Picking one of the films with (100) faces by its net spin moment per atom

We search 11 films with (100) faces for a net spin moment per atom of 1.79 μB, allowing a deviation of 0.06 μB. The calculations, one candidate at a time, use r2SCAN in the unnamed plane-wave code. Before these calculations, all structures were relaxed with a different method, PBE. Earlier calculations already give the density of states near the Fermi level for each candidate, as listed in the following table.

| candidate | crystal structure | film | DOS within 0.2 eV of the Fermi level (states/eV per atom) |
|---|---|---|---|
| FeCo5Ru(100) | – | 8 Å, Ru at the surface | 0.785 |
| Fe2CoNi(100) | Imm2 | 6.2 Å | 0.705 |
| AlFe6AsN2(100) | I-42m | 5.2 Å | 0.655 |
| Mn4Al2BiSb(100) | – | 10 Å, Bi at the surface | 0.620 |
| VTeO(100) | Cmmm | 12.8 Å | 0.514 |
| NbMnGe2Sn2(100) | – | 8 Å, Sn at the surface | 0.643 |
| Ni2CuPt(100) | – | 9 Å, Cu at the surface | 0.772 |
| Fe7Co2C3(100) | – | 8 Å, Co at the surface | 0.586 |
| FeNi(100) | C2/m | 16.5 Å | 0.839 |
| Co2Si(100) | Pnma | 9.8 Å | 0.641 |
| V2SeO3(100) | – | 9 Å, Se at the surface | 0.303 |

Earlier results for films with (100) faces show that those with a higher density of states near the Fermi level mostly have a larger net spin moment per atom, and we use this to guide the choice of candidates. The first candidate is Co2Si(100), and the calculation gives 0.67 μB. The result lies below the target. Following the rule of thumb, we pick a crystal whose density of states near the Fermi level is higher, namely FeNi(100) (0.839 states/eV per atom), and obtain 1.80 μB. The search among the crystals is complete, since this one meets the target of 1.79 μB.